The aim is to identify, among 10 crystals that contain lead, a crystal with a volume per atom of 31.23 Å³ within 0.50 Å³, calculating the volume per atom of one candidate after another with PBE+D3(BJ) in CP2K. The candidates are listed below together with their known mean atomic mass.

```
candidate     structure  mean atomic mass (u)
CaPb3        Cu3Au type                165.42
Sr2SnPbO6          C2/m                 59.71
MgPb5Te3Se3        P3m1                140.00
SrPb3        Cu3Au type                177.30
BaPb3        Cu3Au type                189.73
SnPbTeO2           I4mm                 97.10
Ag2Pb3            P-3m1                167.47
GePb3C2            P3m1                119.71
GePbP2              R3m                 85.44
SrSnPb2          P4/mmm                155.18
```

Earlier results for crystals that contain lead point to a tendency for the volume per atom to be larger when the mean atomic mass is higher, and the search makes use of this.

Starting with GePbP2, the calculation gives 27.35 Å³. As the result is too low, the search moves to a higher mean atomic mass and takes SnPbTeO2 (97.10 u), which comes out at 19.94 Å³. The result for SnPbTeO2 moved away from the target, against the rule of thumb, so the mean atomic mass is clearly not all that counts. The search continues nonetheless. To bring the result up, a crystal with a higher mean atomic mass is needed, and Ag2Pb3, with a mean atomic mass of 167.47 u, gives 26.51 Å³. Since the result lies below the target, the next candidate should have a higher mean atomic mass. The crystal BaPb3, with 189.73 u, gives 33.48 Å³. Following a straight line through the last two results, the target should lie at a mean atomic mass of about 182.54 u. The nearest candidate still available is SrPb3, with 177.30 u, and it gives 31.45 Å³. The result lies within the allowed deviation from the target, and this crystal ends the search.